Among 14 crystals of space group Pm, one is sought whose Debye temperature equals 260 K within 20 K. The candidates are calculated one after the other with PET-OMAD-S in UPET.

The mean nearest-neighbour distance of each candidate is known from earlier calculations and is listed below.

| candidate | mean nearest-neighbour distance (Å) |
|---|---|
| Hg2Pb6Se5S3 | 2.726 |
| Al3GaSb4 | 2.654 |
| Ti3VSi2Ge2 | 2.487 |
| Si3SnPbC3 | 2.036 |
| Ti5Pt3Si8 | 2.478 |
| ScAlGaBP4 | 2.184 |
| TaNbP2 | 2.417 |
| Ba4I7Cl | 3.376 |
| Ga3In5Sb5P3 | 2.560 |
| Al5InAs3P3 | 2.409 |
| Ta5Pt3Si8 | 2.473 |
| Si3GeSn2N8 | 1.791 |
| ZrHf3Ti2N6 | 2.177 |
| ZrTa3Si4 | 2.531 |

The choice is guided by earlier results for crystals of space group Pm: where the mean nearest-neighbour distance is larger, the Debye temperature mostly takes a smaller value.

The first candidate is TaNbP2, whose Debye temperature comes out as 338 K.

The value is too high. Taking Al3GaSb4 next, whose mean nearest-neighbour distance is 2.654 Å and thus larger, gives 260 K.

This lies within the tolerance, and the crystal is accordingly the one sought.